The search seeks, among 10 crystals of four elements, one with a maximum zone-centre phonon frequency without LO shift of 290.43 cm⁻¹ to within 20.00 cm⁻¹, calculating each candidate in turn with MACE-MPA-0 in MACE. The table lists the volume per atom of each candidate as obtained in earlier calculations.

<table>
<tr><th>candidate</th><th>structure</th><th>volume per atom (Å³)</th></tr>
<tr><td>Cd8TeSe3S4</td><td>P3m1</td><td>29.0</td></tr>
<tr><td>Al5InPN5</td><td>P3m1</td><td>12.8</td></tr>
<tr><td>Ba3Ti2SnO9</td><td>Cm</td><td>13.6</td></tr>
<tr><td>In4SbAsP2</td><td>R3m</td><td>29.6</td></tr>
<tr><td>TiMoCN</td><td>P4mm</td><td>10.2</td></tr>
<tr><td>YTiFe2Co2</td><td>Imm2</td><td>14.4</td></tr>
<tr><td>Mg5MnTe4Se2</td><td>Cm</td><td>31.7</td></tr>
<tr><td>BaCd2SbP</td><td>P3m1</td><td>29.7</td></tr>
<tr><td>CaZrAl2O6</td><td>P4/mmm</td><td>10.0</td></tr>
<tr><td>ZrNbCo4Si4</td><td>C2/m</td><td>13.0</td></tr>
</table>

In earlier results for crystals of four elements, those with a larger volume per atom mostly showed a lower maximum zone-centre phonon frequency without LO shift. Candidates are chosen with this in mind.

The first calculation, of Ba3Ti2SnO9, yields 722.50 cm⁻¹.

The value is too high. BaCd2SbP is calculated next, because its volume per atom of 29.7 Å³ is larger. The result is 198.39 cm⁻¹.

A straight line through the last two results puts the target at a volume per atom of about 26.9 Å³. Of those left, Cd8TeSe3S4 comes nearest (29.0 Å³) and gives 264.35 cm⁻¹.

To raise the result, YTiFe2Co2, with a smaller volume per atom of 14.4 Å³, is calculated next: 276.76 cm⁻¹.

This crystal meets the criterion, and the search concludes after four runs.